# Finding the biaxial strain in the (0001) plane at which CuI (P3m1) reaches a target band gap

At which biaxial strain in the (0001) plane does the band gap of CuI (P3m1) reach 1.51 eV, within 0.01 eV? This question is answered by calculations with PBE+D3(BJ) in GPAW. Each run must use one of the following settings: -2, -1, 0, +1 and +2 %.

The first run, at 0 %, gives 1.58 eV.

This lies above the target. A second run at +2 % is needed to establish the direction, and it gives 1.61 eV.

The value moved away from the target. The search therefore turns to -1 %, on the other side, which gives 1.55 eV.

From the last two runs, a linear estimate gives about -3.0 %. The next run is made at -2 %, the setting closest to it, with the result 1.49 eV.

The search ends without a setting that meets the tolerance. Between the neighbouring settings -2 % and -1 % the result passes the target of 1.51 eV, yet both results lie outside the tolerance. The best available is -2 %, which gives 1.49 eV, and a straight-line estimate puts the target at about -1.7 %.